Screening films with (11-20) faces that contain phosphorus by ionisation energy

Which of the 10 films with (11-20) faces that contain phosphorus reaches an ionisation energy of 6.1 eV, within 0.1 eV, follows from calculations with HSE06@PBE in GPAW 26.7.0, run for one candidate at a time. A separate method, PBEsol, supplies the relaxed crystal structures used here.

Earlier calculations provide the band gap of every candidate. The table shows these values.

| candidate | crystal structure | film | band gap (eV) |
|---|---|---|---|
| Ga2In2Sb3P(11-20) | – | 9 Å, P at the surface | 1.6 |
| AlIn2P3(11-20) | P3m1 | 8.1 Å | 2.1 |
| In2AsP(11-20) | P3m1 | 8.4 Å | 1.9 |
| ZnGaPS(11-20) | R3m | 3.8 Å | 3.4 |
| GaInAsP(11-20) | – | 8 Å, As at the surface | 2.1 |
| Li3AgPCl(11-20) | R3m | 14.2 Å | 2.3 |
| In3AsP2(11-20) | P3m1 | 8.4 Å | 1.7 |
| AlGaSbP(11-20) | R3m | 8.2 Å | 1.4 |
| K4HgP2(11-20) | R-3m | 8.4 Å | 1.0 |
| Al2AsP(11-20) | P3m1 | 7.9 Å | 2.5 |

In earlier results for films with (11-20) faces that contain phosphorus, the ionisation energy is mostly higher when the band gap is larger. The candidates are chosen with this in mind. The first result, for ZnGaPS(11-20), is 6.5 eV. The value is too high, so Al2AsP(11-20), with a smaller band gap of 2.5 eV, comes next and gives 6.1 eV. This crystal meets the target of 6.1 eV, so no further candidate follows.